The following question is considered: which of 11 crystals that contain aluminium has an effective hole mass of 1.903 mₑ, within 0.060 mₑ? The effective hole mass is obtained with PBE in CP2K 2026.2, one candidate after another. The structures used here had previously been relaxed with PBEsol.

Earlier calculations provide the band gap for every candidate. These values are collected in the following table.

| candidate | structure | band gap (eV) |
|---|---|---|
| AlGaIn2O6 | Pm | 1.35 |
| Al2Ga3Sb4As | Imm2 | 0.35 |
| AlInS3 | R3c | 1.61 |
| AlGaIn6N8 | P3m1 | 0.37 |
| Al3GaAsP3 | Cm | 1.50 |
| VAlC2 | R3m | 0.84 |
| YAl2Ga4InN8 | Pm | 1.51 |
| AlBP2 | P-4m2 | 0.71 |
| Al2InP3 | Cm | 1.82 |
| BaHfAl2O6 | P4/mmm | 2.12 |
| ScAlGaInS6 | R3 | 1.24 |

Earlier results for crystals that contain aluminium show that those with a larger band gap mostly have a larger effective hole mass. This is used to guide the choice of candidates.

The first candidate is ScAlGaInS6, for which an effective hole mass of 0.922 mₑ is obtained.

The value is too low. The next candidate is therefore Al2InP3, whose band gap is larger, at 1.82 eV, and for which 0.374 mₑ is obtained.

Against the expectation from the rule of thumb, the value for Al2InP3 lies further from the target. It follows that the band gap is not all that matters, and further candidates are examined. To raise the result, a crystal with a larger band gap is required, and BaHfAl2O6, with 2.12 eV, is selected. It gives 1.914 mₑ.

The target of 1.903 mₑ is met within the tolerance, and the search among the crystals ends here.